The task is to find, among 9 crystals of four elements, a crystal with a band gap of 5.01 eV, within 0.10 eV. Each candidate is calculated in turn with HSE06 in VASP 6.6.1. Before these calculations, all structures had been relaxed with r2SCAN. For every candidate, the mean atomic mass is already known and listed here.

| candidate | mean atomic mass (u) |
|---|---|
| V2SiAs2S2 (P-6m2) | 49 |
| LaSc6AlN8 (C2/m) | 34 |
| LiGaMo2O8 (P-1) | 33 |
| LuYNi2Sb2 (P-4m2) | 104 |
| AlTlAsP (P3m1) | 84 |
| MgSc4ZnSe8 (F-43m) | 64 |
| SrTi2PbO6 (P-6m2) | 49 |
| InAu3BiSb (Cmmm) | 173 |
| TaNb2VO10 (Cm) | 41 |

Among crystals of four elements, a higher mean atomic mass has mostly gone with a smaller band gap in earlier results, which helps us decide what to try. Our first calculation is for V2SiAs2S2, and it gives a band gap of 0.00 eV. We need to go up, so we try a lower mean atomic mass: LiGaMo2O8 at 33 u, which gives 5.03 eV. That meets the target of 5.01 eV, and this crystal is the one we were after.